Here is our question. At which strain along [100] under uniaxial stress does the minimum direct gap of Al5InN6 (Cm) reach 2.708 eV, within 0.005 eV? We answer it with PBEsol+D3(BJ) calculations in SIESTA. Before these calculations, the structures were relaxed. The method used for that step was PBEsol. Keep in mind that only a few settings are available. They are -1.5, -1, -0.5 and 0 %.

Let us start with 0 %. The result is 2.607 eV. A result that is too low at the outermost setting leaves only one direction open. The subsequent run therefore used -0.5 %, for which the value was 2.641 eV. From the last two runs, a linear estimate gives about -1.49 %. The nearest available setting is -1.5 %. It yields 2.705 eV. This result is within the tolerance. No more runs are needed.